This section searches 13 crystals of space group Pna2_1 for one with a band gap of 5.9 eV within 0.2 eV. Each candidate's band gap is calculated in turn with r2SCAN, using VASP. Earlier calculations give the following values of mean nearest-neighbour distance for the candidates.

| candidate | mean nearest-neighbour distance (Å) |
|---|---|
| GaInN2 | 2.00 |
| Al2O3 | 1.80 |
| LiInSe2 | 2.56 |
| CdAs2 | 2.48 |
| WMoC | 2.10 |
| CdTiO3 | 1.99 |
| MgGeSb2 | 2.68 |
| MgGeN2 | 1.91 |
| ScAlN2 | 1.93 |
| TiWC | 2.10 |
| ZnGeN2 | 1.90 |
| InAlN2 | 1.95 |
| LiGaO2 | 1.88 |

Among crystals of space group Pna2_1, a larger mean nearest-neighbour distance has mostly gone with a smaller band gap in earlier results. This trend is used to choose which candidate to try.

1. A first calculation, for InAlN2, returns 2.1 eV.
2. The value falls short of the target, so the next candidate should have a smaller mean nearest-neighbour distance. Al2O3, at 1.80 Å, gives 6.0 eV.

With this the search is complete after two runs: this is the crystal required.